### A target elastic constant C12 among crystals that contain indium

Target: an elastic constant C12 of 44.7 GPa, with a tolerance of 3.0 GPa, from a pool of 11 crystals that contain indium. We calculate candidates one by one with MACE-MPA-0 in MACE 0.3.16.

We already have the volume per atom for all candidates from earlier calculations. Here they are.

```
candidate	structure	volume per atom (Å³)
AlIn4N5	R-3m	12.1
In3Ag2	P-3m1	23.8
AlIn5PN5	P3m1	16.5
GaIn4Sb5	I-4m2	34.8
In8As4P3N	R3m	26.4
Y2In3N5	R-3m	13.8
ScInPdPt	F-43m	17.9
AlInCd2O5	P6_3/mmc	13.6
AlIn2Sb3	P3m1	33.9
Ti2InGe	P6_3/mmc	19.2
InAg6Sn	P-6m2	19.3
```

The choice follows a trend seen for crystals that contain indium. Earlier results show that a larger volume per atom mostly comes with a lower elastic constant C12.

Starting with Y2In3N5, we get 98.2 GPa. Since that is too high, we choose In8As4P3N, with a larger volume per atom of 26.4 Å³, and obtain 43.5 GPa. This is the crystal we were after, found after two runs.